The aim is to find, among 16 crystals of three elements, one with a Debye temperature of 158 K to within 10 K. Each candidate is calculated in turn with PET-OMAD-S in UPET.

The following table gives the known mean atomic mass for all candidates.

```
candidate     structure  mean atomic mass (u)
Al5In2P7            R3m                  41.5
Cd3HgS4           P-43m                  83.3
Nb2As3P              Cm                  73.6
Sn3SbAs2           Immm                 104.6
TiNiSi             Pnma                  44.9
Au3PtSn4           P2/m                 157.6
Al3P2N             P3m1                  26.2
SrGa2H2           P-3m1                  45.8
LaAgPb2          P4/nmm                 165.3
NbPt2Si3         Pmc2_1                  94.6
Hf5C2N3            R-3m                  95.8
LuAuSn     half-Heusler                 163.5
CsLuS2             R-3m                  93.0
Ge4SnC            I-4m2                  70.2
AlGa3P4           P-43m                  45.0
ZnAlRh2          P4/mmm                  74.5
```

Earlier results for crystals of three elements show that those with a higher mean atomic mass mostly have a lower Debye temperature. This guides the choice of candidates.

First, LuAuSn: the result is 212 K.

Since the value is above the target, we turn to LaAgPb2, with a higher mean atomic mass of 165.3 u. It returns 155 K.

This is within the tolerance, so this crystal is the one sought.